We look for the biaxial strain in the (001) plane at which BaSrZr2O6 (Cmcm) has a strain normal to the plane of 0.4 %, within 0.1 %, using rigid-ion Morse in LAMMPS. Runs are possible only at the following settings: -1.6, -0.8, +0.8 and +1.6 %.

At +1.6 %, the first result is -0.5 %.

Because a crystal that is stretched in a plane usually gets thinner across it, a value that is too low calls for -0.8 % next. This run gives 0.4 %. That is within the tolerance, which ends the search after two runs.